Selecting among crystals that contain aluminium by effective electron mass

Target: an effective electron mass of 0.129 mₑ, within 0.030 mₑ, among 8 crystals that contain aluminium. Each candidate is calculated with PBEsol in Quantum ESPRESSO, one after the other.

Earlier calculations give the minimum direct gap of each candidate, listed below.

```
candidate          minimum direct gap (eV)
Sc3Al3Ga2N8 (Pm)                      2.81
SrHfAl2O6 (I-42m)                     3.31
AlBN2 (C2)                            2.62
Al2GaInS6 (P-3m1)                     0.99
Cs3AlO3 (P2_1/c)                      2.56
Al2Ga3As5 (I-4m2)                     0.91
AlBN2 (Pca2_1)                        4.32
YAlIn2N4 (P3m1)                       0.81
```

The choice of candidate follows a trend from earlier results for crystals that contain aluminium: where the minimum direct gap is larger, the effective electron mass is mostly larger as well.

The first candidate is Al2GaInS6, with an effective electron mass of 0.440 mₑ. To lower the result, the search moves to a smaller minimum direct gap, choosing YAlIn2N4 (0.81 eV). Its result is 0.141 mₑ. The value meets the target 0.129 mₑ within the tolerance, so this crystal is the result of the search.